The question here is at which share of As replaced by N the volume per atom of BAs (zinc blende) reaches 6.0 Å³, within 0.4 Å³. We answer it with PET-OMAD-S+D3(BJ) calculations in UPET 0.3.1. The list of possible settings is short: 0, 25, 50, 75 and 100 %. Nothing outside that list can be run.

The first run is at 25 %, and it gives 11.2 Å³.

The value is above the target, and one point doesn't show us the direction. A second run at 50 % gives 9.3 Å³.

Putting a straight line through the last two results puts the target at roughly 93 %. The closest setting is 100 %, and there we get 5.8 Å³.

That is within the tolerance of the target, so the search ends here.